Target: a maximum zone-centre phonon frequency without LO shift of 446.8 cm⁻¹ for ScAl2 (cubic Laves), within 3.0 cm⁻¹. The biaxial strain in the (001) plane is varied, and each run is calculated with PBEsol in the unnamed code. Results can be obtained for 0, +1.5, +3 and +4.5 %, but not for intermediate or other settings.

We start at 0 % and obtain 474.3 cm⁻¹. With the value of the first run too high at the extreme setting, the search can proceed in one direction only. It continues with +1.5 %, giving 456.8 cm⁻¹. A linear estimate from the last two runs gives about +2.4 %. The closest setting available is +3 %, which yields 440.3 cm⁻¹. With the target of 446.8 cm⁻¹ falling between the results for the neighbouring settings +1.5 % and +3 %, and neither within tolerance, the search ends without a match. The best available setting is +3 %, giving 440.3 cm⁻¹. The target would be reached at about +2.4 % on a straight line between the two.